Problem: at which biaxial strain in the (0001) plane does the minimum direct gap of GaBAs2 (R3m) reach 0.514 eV, within 0.010 eV? We answer this with calculations using GLLB-SC in GPAW. Before these calculations, all structures had been relaxed with r2SCAN. The allowed settings are 0, +0.8, +1.6 and +2.4 %, and no others.

Start with a run at 0 %. This gives 0.602 eV. The first setting lies at the end of the range. Its value is too high. So the search continues on the one side that is left, with +1.6 %. This gives 0.433 eV.

From the last two points, a straight line predicts the target at roughly +0.83 %. We choose +0.8 %, which is closest. The result is 0.516 eV. The result agrees with the target 0.514 eV within the tolerance. We stop after three runs.

The table that follows repeats each run described above. The runs are given in the order in which they were made.

| strain (%) | minimum direct gap (eV) |
|---|---|
| 0 | 0.602 |
| 1.6 | 0.433 |
| 0.8 | 0.516 |